Finding the strain along [111] under uniaxial stress that gives MgO (rock salt) a target mean nearest-neighbour distance

We look for the strain along [111] under uniaxial stress at which MgO (rock salt) has a mean nearest-neighbour distance of 2.113 Å, within 0.001 Å, and run PET-MAD-S 1.6 calculations in UPET to find it. Runs exist only at the following settings: 0, +1, +2 and +3 %.

The search begins at 0 %, which gives 2.101 Å. The current value is too low, and stretching a crystal usually moves its atoms apart. The search therefore continues with +2 %, where it finds 2.112 Å. The target, 2.113 Å, is reached within the tolerance, and the search stops.